We calculate the minimum optical phonon frequency of AlP (NiAs type) with PBEsol in VASP 6.6.1 at several values of the biaxial strain in the (0001) plane until it equals 184 cm⁻¹ within 1 cm⁻¹. Runs are possible only at -0.5, 0, +0.5 and +1 %.

A first run at 0 % yields 188 cm⁻¹.

The value exceeds the target. A second run at +0.5 %, to find the direction, gives 184 cm⁻¹. The result is close enough to 184 cm⁻¹, so the search is complete after two runs.